A minimum direct gap of 2.817 eV, within 0.100 eV, is sought among 11 crystals that contain hafnium. The minimum direct gap of each candidate is obtained separately from a PBE calculation in GPAW 26.7.0. Values of the formation energy from earlier calculations are available for all candidates and are shown below.

| candidate | structure | formation energy (eV/atom) |
|---|---|---|
| CaHfO3 | cubic perovskite | -3.17 |
| Hf5GeN8 | R-3m | -1.19 |
| Zr3HfS8 | Amm2 | -1.35 |
| HfSiGe2N4O2 | P1 | -1.09 |
| ZrHfO4 | R-3m | -3.39 |
| Sr3HfF10 | Pmmm | -3.75 |
| Hf2PdPtSiGe | Pmm2 | -0.84 |
| ZrHfTi2O8 | P422 | -3.19 |
| BaHfSO2 | P4mm | -2.78 |
| HfMoO5 | Pm | -2.46 |
| NaLaHf2O6 | P4/mmm | -3.18 |

The choice is guided by earlier results for crystals that contain hafnium, in which the minimum direct gap mostly falls as the formation energy rises.

Starting with Sr3HfF10, the calculation gives 5.147 eV. Since the result lies above the target, the next candidate should have a higher formation energy. The crystal HfMoO5, with -2.46 eV/atom, gives 0.960 eV. A linear estimate through the previous two points places the target at a formation energy near -3.03 eV/atom. Of the untried candidates, CaHfO3 with -3.17 eV/atom lies closest and comes out at 3.992 eV. By a linear estimate from the last two results, the target corresponds to a formation energy near -2.89 eV/atom. The closest remaining candidate is BaHfSO2 (-2.78 eV/atom), which yields 2.864 eV. This result lies within the tolerance, and the crystal is the one sought.